The question here is which of 10 crystals of 5 elements has an elastic constant C44 of 32.13 GPa, within 4.00 GPa. The elastic constant C44 is calculated with MACE-MPA-0+D3(BJ) in MACE, one candidate at a time.

We already have the formation energy of every candidate from earlier calculations. These values are:

```
candidate               formation energy (eV/atom)
BaSr2Ti4PbO12 (P4/mmm)                     -3.1539
BaSr2ZrTi2O9 (P-3m1)                       -3.3813
ZrHfTiSiO8 (I-4m2)                         -3.3678
NaLiTaNbSe6 (R3)                           -0.7314
LaYScAlO6 (R3)                             -3.6384
Ba2SrZrTi2O9 (P-3m1)                       -3.3736
In3TlCdAs4Se (R3m)                         -0.1857
In2Tl2CdAs4Se (R3m)                        -0.1100
BaSr2Si6N2O12 (P-3)                        -2.8970
ZrHfSiGeO8 (I-4m2)                         -3.0804
```

Among crystals of 5 elements, a higher formation energy has mostly gone with a lower elastic constant C44 in earlier results. We use this to pick the next candidate.

1. Starting with ZrHfSiGeO8, we obtain 84.24 GPa.
2. The result lies above the target, so the search moves to a higher formation energy. NaLiTaNbSe6, at -0.7314 eV/atom, gives 0.72 GPa.
3. The value lies below the target. The next candidate, BaSr2Si6N2O12, has a lower formation energy of -2.8970 eV/atom and yields 33.08 GPa.

The search therefore ends with this crystal.